The target is a band gap of 3.940 eV, within 0.100 eV. There are 8 crystals that contain nitrogen to choose from. Candidates are calculated one by one, using WC in GPAW. The crystal structures were relaxed beforehand with PBE. No calculation is needed for the mean atomic mass. It is known for every candidate, as listed.

```
candidate,structure,mean atomic mass (u)
YAl2InN4,Cm,39.21
Al2Ga2AsN3,P3m1,38.79
Y2ScAsN4,Pmm2,44.21
GaN,wurtzite,41.87
Sc3AlGa2N6,P3m1,32.11
BN,wurtzite,12.41
Y2ScAlN4,Pmm2,38.22
Sc4AlInN6,Pmmm,33.81
```

Earlier results for crystals that contain nitrogen show a trend. Those with a higher mean atomic mass mostly have a smaller band gap. This guides the choice.

1. First comes Y2ScAsN4. Its result is 0.233 eV.
2. That is too low. So the next crystal should have a lower mean atomic mass. The choice is Sc3AlGa2N6, with a mean atomic mass of 32.11 u. It gives 2.493 eV.
3. The value falls short. So the search moves to a lower mean atomic mass. Next is BN, with 12.41 u. It yields 5.341 eV.

In all, three runs were made. None of them gave the wanted crystal. By the rule that guided the search, its mean atomic mass should be between 12.41 u and 32.11 u. No untried candidate has a mean atomic mass in that range. The closest value, 5.341 eV, was found for BN.